## Looking for the right shear modulus among crystals that contain scandium

We are looking for a crystal with a shear modulus of 136.42 GPa, within 4.00 GPa, among 12 crystals that contain scandium. The shear modulus of each candidate is calculated with PET-OMAD-S in UPET, one by one.

The table below collects the formation energy of each candidate, taken from earlier calculations.

| candidate | formation energy (eV/atom) |
|---|---|
| Sc2Al3GaN6 (P-1) | −1.3123 |
| YScCu2 (Heusler) | −0.2279 |
| ScAlGa2N4 (Pm) | −1.0691 |
| LaSc6AlN8 (C2/m) | −1.7159 |
| Sc3AlGa2N6 (C2/m) | −1.2971 |
| Sc2AlInN4 (P2/m) | −1.2469 |
| Sc4Ag3Rh (Im-3m) | −0.4455 |
| Sc3Al3Ga2N8 (Cmm2) | −1.3003 |
| Sc4SN3 (Pm-3m) | −1.8415 |
| YSc3InN5 (I4mm) | −1.5388 |
| Y3ScCu4 (Im-3m) | −0.2198 |
| Sc4Zn4Cd2PdPt (Cm) | −0.5236 |

Earlier results for crystals that contain scandium offer a useful guide: those with a higher formation energy mostly have a lower shear modulus. ScAlGa2N4 goes first, and its shear modulus comes out at 77.57 GPa. That falls short of the target, which points to a lower formation energy. The choice is Sc4SN3, with a formation energy of −1.8415 eV/atom, and it comes out at 135.13 GPa. This is the crystal we were looking for.